Question: which pressure gives LiNbO2 (P6_3/mmc) a density of 6.135 g/cm³, within 0.008 g/cm³? It is answered by runs with LDA in VASP 6.6.1. Runs can be done only at 0, 1.5, 3 and 4.5 GPa.

The first run, at 0 GPa, gives 5.986 g/cm³. Here the value is too low. It is known that pressure raises the density, so 3 GPa is chosen next. The run gives 6.090 g/cm³.

The straight line through the last two points meets the target near 4.3 GPa. Next, then, is 4.5 GPa, with 6.140 g/cm³. Here the result meets the target of 6.135 g/cm³ within the tolerance, and the search is finished.

The table below collects every run from the steps above, in the order they were carried out.

| pressure (GPa) | density (g/cm³) |
|---|---|
| 0 | 5.986 |
| 3 | 6.090 |
| 4.5 | 6.140 |